The question is at which share of Te replaced by S the ionisation energy of PtTe2 (single layer) reaches 6.7 eV, within 0.1 eV. We answer it with rSCAN calculations in VASP 6.6.1. The calculations used structures that had first been relaxed with PBE. In this protocol, the allowed settings are fixed to 0, 50, 75 and 100 %. Intermediate settings cannot be run.

At 75 %, the first calculation gives 6.0 eV. That is too low. With one run we cannot tell which way to go, so a second run is made at 100 %. It gives 6.7 eV. This lies within the tolerance around the target of 6.7 eV, so the search ends after two runs.